Finding the biaxial strain in the (111) plane that gives SrSnO3 (cubic perovskite) a target minimum direct gap

The task is to find the biaxial strain in the (111) plane at which SrSnO3 (cubic perovskite) has a minimum direct gap of 2.7 eV, to within 0.1 eV. The minimum direct gap is calculated with r2SCAN in VASP. Calculations can only be carried out at the following settings: -1.5, 0, +1.5 and +3 %.

A first run is made at 0 %, and it gives 3.0 eV.

The first result exceeds the target. A second point is needed to see the direction, so we calculate at +1.5 % and get 2.6 eV. Since this value lies within the tolerance, no further run is needed.